### Finding a crystal with a required defect formation energy among germanium interstitials

This section shows how to search a set of 9 germanium interstitials for a defect formation energy of 2.586 eV, within 0.100 eV. The defect formation energy of each candidate is calculated in turn with SevenNet-l3i5 in SevenNet.

Before we begin, it is helpful to see the maximum shift of a host atom of each candidate. The values in the table come from earlier calculations.

| candidate | crystal structure | defect | max. shift of a host atom (Å) |
|---|---|---|---|
| BaSrZn2Ge2 | P-6m2 | Ge interstitial, cell of 25 atoms | 1.52 |
| Si5Ge3 | P3m1 | Ge interstitial, cell of 33 atoms | 2.55 |
| Ge | diamond | Ge interstitial, cell of 33 atoms | 0.16 |
| SiGe3 | R-3m | Ge interstitial, cell of 33 atoms | 1.36 |
| BeCu2GeTe4 | I-4 | Ge interstitial, cell of 41 atoms | 1.97 |
| Ge2SiN4 | Cc | Ge interstitial, cell of 29 atoms | 1.16 |
| Si4Ge2SnC3 | Cm | Ge interstitial, cell of 31 atoms | 2.07 |
| Si7Ge | P-4m2 | Ge interstitial, −3% biaxial strain in the (001) plane, cell of 33 atoms | 1.32 |
| TiGeSb | P4/nmm | Ge interstitial, cell of 25 atoms | 0.48 |

To choose among the candidates, we can draw on earlier results for germanium interstitials. In these, crystals with a larger maximum shift of a host atom mostly have a lower defect formation energy. For the first run we choose the Ge interstitial in BaSrZn2Ge2, and obtain 1.015 eV. Since the value is too low, the next candidate should have a smaller maximum shift of a host atom. We take the Ge interstitial in Ge2SiN4 (1.16 Å) and find 8.164 eV. Assuming a straight line through the two most recent points, the target should correspond to a maximum shift of a host atom of about 1.44 Å. We therefore calculate the Ge interstitial in SiGe3, whose maximum shift of a host atom of 1.36 Å is closest, and obtain 2.631 eV. This is the crystal we were looking for, and the search ends here after three runs.